Which of 14 crystals of four elements has a transverse speed of sound of 2.849 km/s, within 0.100 km/s? The transverse speed of sound is calculated for one candidate at a time with SevenNet-l3i5+D3(BJ) in SevenNet.

Earlier calculations give the volume per atom for each candidate. They are listed below.

| candidate | volume per atom (Å³) |
|---|---|
| ScAl2InO6 (R3) | 10.08 |
| HfTiPb2O6 (Fm-3m) | 13.14 |
| Zn4SiSnO8 (I-4) | 12.63 |
| Ga5SbAs2P2 (Imm2) | 22.71 |
| LuAlGa2S6 (R3) | 19.03 |
| Cr2CuAgO4 (C2/m) | 11.72 |
| Cd3Bi2S2Cl8 (C2/m) | 26.23 |
| LaAgTeO (P3m1) | 25.38 |
| Ti2NiPtGe2 (P-4m2) | 15.90 |
| MgZnSi2O6 (Pmc2_1) | 8.32 |
| Ca2TiSiO6 (P4/mmm) | 10.42 |
| MgScGaO4 (R3m) | 11.36 |
| BeCd3Te2Se2 (P3m1) | 28.42 |
| Ga3In2As4N (R3m) | 22.47 |

Among crystals of four elements, those with a larger volume per atom mostly have a lower transverse speed of sound. Earlier results show this. The search uses it.

1. The search starts with MgScGaO4. The result is 3.851 km/s.
2. That is too high. The next candidate has a larger volume per atom. It is Ti2NiPtGe2, at 15.90 Å³, and it gives 2.395 km/s.
3. A straight line through the last two results puts the target at a volume per atom of about 14.48 Å³. Of the candidates left, HfTiPb2O6 is closest, at 13.14 Å³. It gives 2.883 km/s.

Its value meets the target of 2.849 km/s. This is the crystal that was looked for.